To find a band gap of 1.432 eV, within 0.100 eV, among 8 crystals of four elements, we evaluate the candidates one at a time with PBEsol+D3(BJ) in the unnamed code. Earlier calculations give the formation energy of each candidate, as the table below lists.

| candidate | formation energy (eV/atom) |
|---|---|
| ScAl2Ag3O6 (C2/m) | −2.1149 |
| GaB3P2N2 (Pmm2) | −0.0608 |
| AlB3P2N2 (Pmm2) | −0.1920 |
| Mg2SiSnO6 (R3) | −2.5478 |
| AlGaIn2O6 (R3) | −2.0688 |
| AlGaAg2S4 (I-4) | −0.6915 |
| KLaZr2O6 (I-42m) | −3.3085 |
| InB3P2N2 (Pmm2) | 0.2216 |

For crystals of four elements, earlier results link a higher formation energy to a smaller band gap in most cases, and the search relies on this link.

First in line is Mg2SiSnO6, with a calculated band gap of 3.641 eV. Since the value is too high, the search moves to AlB3P2N2, whose formation energy is higher at −0.1920 eV/atom. Its result is 0.570 eV. The last two results, joined by a straight line, reach the target at a formation energy of about −0.8533 eV/atom. Next comes AlGaAg2S4, the closest left at −0.6915 eV/atom, which gives 1.472 eV. With this result, the search has found the crystal it looks for.